This section locates, by HSE06 calculations in the unnamed plane-wave code, the share of S replaced by Cl for which the lattice parameter a of ZnCu2GeS4 (I-42m) equals 5.3613 Å within 0.0090 Å. Calculations are available only at 0, 3.12, 5 and 12.5 %.

A first run at 3.12 % returns 5.3247 Å. This is below the target, and a single run does not show which way to move, so a second run is made at 12.5 %. It gives 5.3814 Å.

With the target bracketed by 3.12 % and 12.5 %, the next calculation is at 5 %, yielding 5.3344 Å. The search ends unsuccessfully: 5 % and 12.5 % are neighbours whose results enclose 5.3613 Å, yet both miss the tolerance. Interpolating linearly gives about 9.3 %. Of the two, 12.5 % is closer, at 5.3814 Å.

For reference, the table gives all runs in the sequence in which they were performed.

```
share replaced (%)   a (Å)
3.12                5.3247
12.5                5.3814
5                   5.3344
```